Which strain along [0001] under uniaxial stress gives SrLi4 (P6_3/mmc) the right volume per atom

The question here is at which strain along [0001] under uniaxial stress the volume per atom of SrLi4 (P6_3/mmc) reaches 27.074 Å³, within 0.030 Å³. We'll answer it with PBE calculations in GPAW 26.7.0. Keep in mind that the choices are -2.4, -1.2, 0, +1.2 and +2.4 %. We can't do a run at any other setting.

The first run, at +1.2 %, gives 27.580 Å³. So far the result is too high. The physics helps here: stretching a crystal usually gives it more volume. Following that, we pick −1.2 %, which comes out at 27.285 Å³.

If you draw a straight line through the last two points, it reaches the target near −2.9 %. So we go to −2.4 %, the closest available, and get 27.073 Å³. So we're within the tolerance, and that ends the search.